The lattice parameter c of AlIn3As3P (Pm) was to be brought to 8.45 Å, within 0.01 Å, by choosing the pressure. Each run used PBE in GPAW. Runs were possible only at 0, 1.5, 3, 4.5 and 6 GPa.

A first calculation at 3 GPa returned 8.35 Å. The value so far was too low. Since pressure usually shortens the lattice parameters, the next run used 1.5 GPa, which gave 8.42 Å. Since the last step had not gone far enough, the search continued to 0 GPa, which gave 8.49 Å. No setting met the tolerance. The target of 8.45 Å lay between the results for 0 GPa and 1.5 GPa, two neighbouring settings, but neither result came within the tolerance. The closest was 1.5 GPa, at 8.42 Å. A linear interpolation between the two results reached the target at about 0.9 GPa.